Finding the biaxial strain in the (110) plane that gives WO3 (ReO3 type) the wanted volume per atom

We look for the biaxial strain in the (110) plane at which WO3 (ReO3 type) has a volume per atom of 13.92 Å³, within 0.02 Å³, and run PBEsol calculations in Quantum ESPRESSO to find it. The workflow accepts only -0.75, 0, +0.75 and +1.5 % as settings, so the answer has to come from this list.

At 0 %, the first calculation yields 13.80 Å³.
So far the result is too low. We know that stretching a crystal usually gives it more volume, so the next run uses +1.5 % and gives 14.05 Å³.
A straight line through the last two runs reaches the target at about +0.72 %. The nearest available setting is +0.75 %, which gives 13.93 Å³.
That is within the tolerance, so no further runs are needed.